Using SevenNet-l3i5 in SevenNet, we calculated the Debye temperature of one candidate at a time, looking among 11 crystals that contain aluminium for a value of 279.56 K within 20.00 K.

Earlier calculations had given the mean nearest-neighbour distance for every candidate. These values are collected in the following table.

```json
[
  {"candidate": "AlAgAu", "structure": "R3m", "mean nearest-neighbour distance (Å)": 2.665},
  {"candidate": "Sc3AlN4", "structure": "Pm", "mean nearest-neighbour distance (Å)": 2.036},
  {"candidate": "Sr4Li4AlSn3", "structure": "P3m1", "mean nearest-neighbour distance (Å)": 3.107},
  {"candidate": "Al6CoNi3Ru2", "structure": "Cmmm", "mean nearest-neighbour distance (Å)": 2.515},
  {"candidate": "AlAgPtIr", "structure": "P4mm", "mean nearest-neighbour distance (Å)": 2.671},
  {"candidate": "MgAl4CuO8", "structure": "F-43m", "mean nearest-neighbour distance (Å)": 1.938},
  {"candidate": "LaAlAu", "structure": "P6_3/mmc", "mean nearest-neighbour distance (Å)": 2.882},
  {"candidate": "Al5Ga3Au4", "structure": "P-43m", "mean nearest-neighbour distance (Å)": 2.641},
  {"candidate": "AlIn5P6", "structure": "Cm", "mean nearest-neighbour distance (Å)": 2.498},
  {"candidate": "VAl2Ge", "structure": "P4/mmm", "mean nearest-neighbour distance (Å)": 2.754},
  {"candidate": "Zr5AlSiC3", "structure": "R3m", "mean nearest-neighbour distance (Å)": 2.433}
]
```

For crystals that contain aluminium, earlier results indicated that a larger mean nearest-neighbour distance mostly went with a lower Debye temperature. We used this to choose among the candidates.

For the first candidate, Al6CoNi3Ru2, the calculation gave 421.81 K. Since the last result was too high, a candidate with a larger mean nearest-neighbour distance was taken. For VAl2Ge (2.754 Å), 289.87 K was obtained. This crystal fell within the tolerance, so the search was complete after two runs.